Goal for TaW2 (Fmmm): find the strain along [001] under uniaxial stress at which its density reaches 18.736 g/cm³, within 0.010 g/cm³. We calculate this with PBEsol in VASP. The available settings are limited to -2.4, -1.2, 0, +1.2 and +2.4 %, and the answer must be sought among these.

We started at 0 % and got 18.695 g/cm³. With the value too low and knowing that stretching a crystal usually lowers its density, we step over to -1.2 %. That run gives 18.765 g/cm³. Between -1.2 % and 0 %, which sit next to each other among the available settings, the result passes through 18.736 g/cm³, but neither run lands within the tolerance. We keep -1.2 % as the closest, at 18.765 g/cm³. Drawing a straight line between the two gives about -0.7 % for the target.